We look for the pressure that brings the mean nearest-neighbour distance of CdSiN2 (R3m) to 1.8278 Å, allowing a deviation of 0.0020 Å. The runs are rSCAN calculations carried out in VASP. Calculations are available only at 0, 4, 8 and 16 GPa, so the answer has to be chosen from among these settings.

We begin at 4 GPa and obtain 1.8167 Å. The result up to now is too low. It is known that pressure usually brings the atoms closer together, so the setting should be changed in that sense, and we therefore try 0 GPa, obtaining 1.8270 Å. That is the answer: 0 GPa, with a value of 1.8270 Å, meets the target of 1.8278 Å, found after two runs.